We looked for the strain along [100] under uniaxial stress that brings the density of Si2GeSnO8 (Cmm2) to 5.541 g/cm³, with a tolerance of 0.004 g/cm³, using rigid-ion Morse in LAMMPS 22 Jul 2025. The calculations could be done at -3, -2, -1 and 0 % only.

The first run, at 0 %, gives 5.486 g/cm³. Our current value is too low. From physics we expect that stretching a crystal usually lowers its density. Following that, we chose −2 %, and it gave 5.540 g/cm³. That is within the tolerance, so the search stops here.